This page tracks a search through 13 crystals of space group C2 for a volume per atom of 19.8 Å³ within 0.8 Å³, with each candidate calculated separately in SIESTA at the LDA level.

For guidance, the table below gives the known mean atomic mass of each candidate.

```
candidate,mean atomic mass (u)
Ga2Cu2TeS3,61
V2MnCrO7,29
Te8S,117
AlIn3As2P2,73
In2CuAuTe2Se2,113
NaLiTa2Ge2O10,44
V2MnNiO7,30
LiAg3Pt2H4,72
Mg10GeBi,44
ZnCd2Te3,112
Ga3In2As5,81
YScN2,40
AgMoP2Se6,74
```

Among crystals of space group C2, a higher mean atomic mass has mostly gone together with a larger volume per atom in earlier results. We use this to choose the next candidate. A first calculation for Te8S gives a volume per atom of 30.5 Å³. That is too high, so a crystal with a lower mean atomic mass is next: AlIn3As2P2, whose mean atomic mass is 73 u. It gives 24.9 Å³. The linear estimate from the last two results is a mean atomic mass of about 33 u, so we take V2MnNiO7, whose mean atomic mass of 30 u is nearest among those left. It gives 11.2 Å³. A straight line through the last two results puts the target at a mean atomic mass of about 57 u. Of the remaining candidates, Ga2Cu2TeS3 comes nearest with 61 u, and it gives 19.9 Å³. Since the result agrees with the target value, 19.8 Å³, within the tolerance, this is the crystal we wanted.